Looking among films with (11-20) faces for one with the wanted ionisation energy

The task is to pick out, from 10 films with (11-20) faces, a crystal whose ionisation energy is 5.30 eV within 0.10 eV. Each candidate is calculated in turn with vdW-DF, using SIESTA. Before these calculations, the structures had been relaxed with PBEsol. For reference, these are the band gaps of the candidates, known from earlier calculations:

```
candidate,crystal structure,film,band gap (eV)
Na3LiS4(11-20),P-6m2,10.8 Å,1.248
MgZn3O4(11-20),P3m1,4.9 Å,2.205
MgAlGaO4(11-20),R3m,7.9 Å,2.583
AlGaAsP(11-20),–,"8 Å, As at the surface",1.224
K4PdPt(11-20),R-3m,8.0 Å,0.689
AlGaPN(11-20),–,"8 Å, N at the surface",0.218
NaInSe2(11-20),R-3m,4.0 Å,2.361
AlInO3(11-20),R3c,7.7 Å,1.872
InGaZnO4(11-20),R3m,6.6 Å,1.755
AlGaO3(11-20),R3c,7.3 Å,2.319
```

Among films with (11-20) faces, a larger band gap has mostly gone with a higher ionisation energy in earlier results. That helped decide which candidate to try.

Starting with AlGaPN(11-20), the result was 4.96 eV. The value is too low, so the next choice was K4PdPt(11-20), whose band gap is larger at 0.689 eV. It came out at 2.52 eV. The result for K4PdPt(11-20) did not follow the rule of thumb and moved away from the target. The band gap is clearly not the only thing that matters, so I kept going. Since the result is below the target, I moved to a larger band gap and took AlGaO3(11-20) (2.319 eV), which gave 7.15 eV. A linear estimate from the last two results points to a band gap of about 1.668 eV. I took InGaZnO4(11-20), the nearest of those left with 1.755 eV, and got 6.47 eV. The value is too high, so the next choice was AlGaAsP(11-20), whose band gap is smaller at 1.224 eV. It came out at 5.28 eV. That matches the target of 5.30 eV within the tolerance, so this is the crystal I was looking for. It took five runs to find it.